### Finding the pressure that gives CdHgTeS (P4/mmm) a chosen Fermi velocity

Here is our question. At which pressure does the Fermi velocity of CdHgTeS (P4/mmm) reach 8.24 ×10⁵ m/s, within 0.01 ×10⁵ m/s? We answer it with r2SCAN calculations in the unnamed plane-wave code. Keep in mind that only a few settings are available. They are 0, 1.5, 3 and 4.5 GPa.

We begin at 0 GPa. The first run gives 8.17 ×10⁵ m/s.

A result that is too low at the outermost setting leaves only one direction open. The subsequent run therefore used 1.5 GPa, for which the value was 8.24 ×10⁵ m/s.

This result is within the tolerance. No more runs are needed.